Using VASP with PBE, a series of runs is made to locate the biaxial strain in the (0001) plane at which the density of states near the Fermi level of Ti2Cr2AlN3 (P6_3mc) matches 0.60 states/eV per atom to within 0.01 states/eV per atom. The available runs are restricted to -4.5, -3, -1.5 and 0 %.

A first calculation at 0 % returns 0.47 states/eV per atom. Next is -1.5 %, which gives 0.49 states/eV per atom. It was chosen because the first run, at an extreme of the range, gave a value below the target, so only one side of the range was left to search. Still short of the target, though heading the right way, so the next run goes on to -3 %. The result is 0.53 states/eV per atom. Fitting a straight line to the last two results puts the target at roughly -5.6 %. The closest setting that can be used is -4.5 %, and it gives 0.60 states/eV per atom. This is within tolerance of the target, so the search ends here.